Locating a crystal with a given band gap among crystals that contain bromine

The task is to find, among 11 crystals that contain bromine, a crystal whose band gap is 2.28 eV to within 0.10 eV. Candidates are computed one by one with PBE in Elk. We take the structures as relaxed with r2SCAN, a separate method from the one behind the tabulated values. The candidates and their known mean atomic masses are as follows.

```
candidate,structure,mean atomic mass (u)
KBr,rock salt,60
KAgBr2,P-3m1,77
Li2IBr,P4/mmm,55
Ag4BrCl3,P-43m,77
CsCaBr3,cubic perovskite,83
Ag4Br3Cl,P-43m,88
CaBrCl,P2/m,52
LiBr,rock salt,43
AgBr,zinc blende,94
AgBr,rock salt,94
Na2IBr,P4/mmm,63
```

We choose with a rule drawn from earlier results for crystals that contain bromine: a higher mean atomic mass mostly means a smaller band gap.

The first candidate is LiBr, with a band gap of 5.07 eV.

To bring the value down, we pick KAgBr2, whose mean atomic mass of 77 u is higher. This yields 2.26 eV.

So this crystal is the answer, matching 2.28 eV closely enough.